The question was which of these 12 crystals that contain mercury reaches a maximum zone-centre phonon frequency without LO shift of 363.03 cm⁻¹, give or take 8.00 cm⁻¹. I worked through them one by one with Stillinger-Weber in LAMMPS.

From earlier calculations, the bulk modulus of each candidate is already known:

```
candidate          bulk modulus (GPa)
Hg5SeS4 (I-4m2)                 64.63
Zn2HgTe3 (P1)                   61.77
ZnHgS2 (P6_3mc)                 86.82
Hg7Se2S5 (I-4m2)                63.06
Hg6Te3SeS2 (P31m)               49.21
CdHg4S5 (Imm2)                  66.97
CdHg2Te2Se (P3m1)               45.14
Zn3HgSe4 (Cm)                   67.10
Cd2HgSeS2 (Imm2)                59.22
Zn5HgTeSe5 (P3m1)               69.51
Zn2Cd2HgS5 (Cm)                 73.18
Zn3Hg2Te5 (I-4m2)               48.02
```

Among crystals that contain mercury, a higher bulk modulus has mostly gone with a higher maximum zone-centre phonon frequency without LO shift in earlier results. I let that steer which candidate to try.

The first crystal I calculated was Hg6Te3SeS2, which gave 325.02 cm⁻¹.

As the last result was too low, the search moved to a higher bulk modulus and took Cd2HgSeS2 (59.22 GPa), giving 367.69 cm⁻¹.

That makes this the crystal I was after, matching 363.03 cm⁻¹ closely enough.